One candidate at a time, PBE calculations in VASP 6.6.1 are used to find which of 16 crystals that contain chromium reaches a volume per atom of 25.6 Å³, to within 0.6 Å³. The candidates are listed with their known mean atomic masses:

```
candidate,mean atomic mass (u)
Dy2CrC2 (P4_2/mnm),80.20
Hf9CrCoMo3 (P6_3/mmc),143.23
CrMo7N8 (P3m1),52.23
TiCr3O6 (R3),29.98
CrMo3CN3 (Pm),49.23
V2CrCo6Ni3 (R-3m),56.96
CrCuS2 (P-3m1),44.92
CrO2 (P4_2/mnm),28.00
CrSb (P6_3/mmc),86.88
Cr10Si6B (P-31m),41.13
CrMoSb4 (P2),105.83
CrP (zinc blende),41.48
Y2CrB6C4 (Pbam),26.36
Cr4Fe2C (Fd-3m),47.38
Lu12Cr2Sn3 (I4/mmm),150.57
LuCr2Fe2Ge2 (Pnnm),76.56
```

The selection was guided by earlier results for crystals that contain chromium, according to which those with a higher mean atomic mass mostly have a larger volume per atom.

Hf9CrCoMo3 is calculated first: 19.2 Å³. Too low. Next is Lu12Cr2Sn3, whose mean atomic mass is higher (150.57 u). Result: 25.9 Å³. The crystal sought is therefore this one. No further candidates were examined.